Search over biaxial strain in the (110) plane for a target band gap in Ga2HgSe4 (I-4)

Using SIESTA with WC, we look for the biaxial strain in the (110) plane at which the band gap of Ga2HgSe4 (I-4) comes to 1.004 eV, to within 0.008 eV. Geometries come from an earlier relaxation with r2SCAN. Runs are possible only at -3, -2, -1 and 0 %.

At 0 %, the first run gives 1.046 eV. Starting from an extreme setting gave a value that was too high. That leaves settings on one side only, and -2 % comes next, with a result of 0.981 eV.

Following a straight line through the last two runs leads to about -1.3 %. At -1 %, nearest to that, the result is 1.022 eV. Between -2 % and -1 % lies the target, 1.004 eV, but neither of these neighbouring settings comes within the tolerance. -1 % gives the closest result, 1.022 eV. Interpolating linearly between the two results gives an estimate of about -1.4 %.